Task: find which of 10 crystals that contain arsenic had an effective electron mass of 0.328 mₑ, within 0.010 mₑ. The effective electron mass was calculated with PBE in CP2K, one candidate at a time. Geometry: relaxed with LDA prior to the calculations recorded here. Values of minimum direct gap from earlier calculations, one per candidate:

```
candidate    structure  minimum direct gap (eV)
In2BAsP2          Imm2                    0.731
LiAsSe2             Cm                    0.501
Al5SbAs3P          R3m                    0.804
GaIn2AsP2         Imm2                    0.697
AlGa2InAs4          Cm                    0.625
Ga2AsP              Pm                    1.196
AlIn2AsP2         Imm2                    1.192
Al2AsP             R3m                    2.224
Li2SnBiAsS6         P3                    1.309
LuZn3As2P        P-6m2                    0.858
```

Guide for the choice: in earlier results for crystals that contain arsenic, those with a larger minimum direct gap mostly also had a larger effective electron mass.

A first calculation on LuZn3As2P gave an effective electron mass of 0.105 mₑ.

Result too low. Moved to a larger minimum direct gap with Ga2AsP (1.196 eV): 0.092 mₑ.

Against the rule of thumb, the value for Ga2AsP moved further from the target. So the minimum direct gap was not the only factor, and the search continued. Result too low. Moved to a larger minimum direct gap with Al2AsP (2.224 eV): 0.319 mₑ.

That matched the target of 0.328 mₑ within the tolerance, and the search among crystals stopped here.